Setting the lattice parameter c of BaZrAl2O6 (R32) by varying the pressure

At what pressure does the lattice parameter c of BaZrAl2O6 (R32) reach 13.09 Å, to within 0.02 Å? We answer this with rigid-ion Morse calculations in LAMMPS. Since calculations could be done at 0, 4, 8 and 12 GPa only, the question must be answered among these values.

The search opens with a run at 12 GPa, which gives 12.88 Å.

The value so far is too low. Since pressure usually shortens the lattice parameters, the next setting to try is 4 GPa, which gives 13.09 Å. We stop here, since 13.09 Å at 4 GPa lies within the tolerance. This took two runs.